**Searching crystals that contain barium for a chosen maximum zone-centre phonon frequency without LO shift**

Our task is to find a crystal. It should have a maximum zone-centre phonon frequency without LO shift of 1957.8 cm⁻¹, within 20.0 cm⁻¹. The candidates are 13 crystals that contain barium, and we calculate them one by one with PBEsol in GPAW.

Before starting, look at the mean atomic mass. The table gives it for all candidates.

```
candidate    structure  mean atomic mass (u)
BaHgAsF         P4/nmm                107.96
Ba3Si2        P4_32_12                 93.63
Ba2TiNbO6        Fm-3m                 51.14
Ba2TaAlO6        Fm-3m                 57.86
BaAl2      cubic Laves                 63.76
BaScGeH          P-6m2                 63.98
BaMg2As2         P-3m1                 67.16
BaLi2Ga2        I4/mmm                 58.13
BaPd2P2         P4/mmm                 82.42
BaBeTe2           P3m1                100.39
BaCdF4            R-3m                 54.29
BaCu2S2         I4/mmm                 65.71
BaSiBH            P3m1                 44.31
```

Earlier work on crystals that contain barium gives us a hint. If the mean atomic mass is higher, the maximum zone-centre phonon frequency without LO shift is mostly lower. We follow this hint when choosing. The first candidate is BaMg2As2. Its maximum zone-centre phonon frequency without LO shift comes out as 265.9 cm⁻¹. The value lies below the target. The next candidate should have a lower mean atomic mass. BaSiBH has 44.31 u, and it gives 1969.7 cm⁻¹. This crystal fits. The search is over.